Using VASP 6.6.1 with LDA, we calculate the electronic permittivity of 9 crystals of space group R-3, one at a time, until one reaches 2.24 within 0.10.

Earlier calculations provide the following band gaps for the candidates.

```
candidate  band gap (eV)
Li2TiMoO6          1.720
YAlO3              4.708
MgTiO3             3.588
CsAsF6             5.507
MgSiO3             6.447
La2YAlO6           4.318
MgSnO3             2.890
Li2HfMoO6          2.163
Li2ZrMoO6          2.106
```

Among crystals of space group R-3, a larger band gap has mostly gone with a lower electronic permittivity in earlier results. We use this to pick candidates. Our first calculation, for Li2HfMoO6, yields 6.19. The value is above the target. The next candidate should have a larger band gap. CsAsF6 has 5.507 eV, and it gives 2.24. This crystal is the one we were looking for, and the search ends here after two runs.